### Exercise: a search through crystals that contain lanthanum for a chosen maximum zone-centre phonon frequency without LO shift

In this exercise, we search 12 crystals that contain lanthanum for one with a maximum zone-centre phonon frequency without LO shift of 190.4 cm⁻¹, to within 30.0 cm⁻¹. Each candidate is calculated separately with PBEsol in VASP 6.6.1.

For each candidate, the volume per atom is known from earlier calculations, as shown in the table.

```json
[
  {"candidate": "KLaHf2O6", "structure": "P4/mmm", "volume per atom (Å³)": 13.578},
  {"candidate": "La2O3", "structure": "P-3m1", "volume per atom (Å³)": 15.939},
  {"candidate": "LaLuO3", "structure": "P2_1/m", "volume per atom (Å³)": 13.989},
  {"candidate": "LaAlO3", "structure": "R-3c", "volume per atom (Å³)": 10.790},
  {"candidate": "La2TeS2", "structure": "I4/mmm", "volume per atom (Å³)": 28.982},
  {"candidate": "CsLa2AsC", "structure": "P4mm", "volume per atom (Å³)": 36.885},
  {"candidate": "K2LaLuTe4", "structure": "C2/m", "volume per atom (Å³)": 35.417},
  {"candidate": "LaTiO3", "structure": "cubic perovskite", "volume per atom (Å³)": 11.928},
  {"candidate": "LaScIn2O6", "structure": "P-6m2", "volume per atom (Å³)": 14.599},
  {"candidate": "La2ZnSiO6", "structure": "P4/mmm", "volume per atom (Å³)": 11.152},
  {"candidate": "Ba2LaAsO6", "structure": "Fm-3m", "volume per atom (Å³)": 14.768},
  {"candidate": "CsLaTe2", "structure": "R-3m", "volume per atom (Å³)": 41.728}
]
```

Earlier results for crystals that contain lanthanum show that those with a larger volume per atom mostly have a lower maximum zone-centre phonon frequency without LO shift. We use this to guide the choice.

1. Starting with Ba2LaAsO6, we get a maximum zone-centre phonon frequency without LO shift of 723.5 cm⁻¹.
2. Since we are above the target, we move to a larger volume per atom and try CsLa2AsC, with a volume per atom of 36.885 Å³. This gives 205.2 cm⁻¹.

This is within the tolerance, so this crystal is the one we were looking for.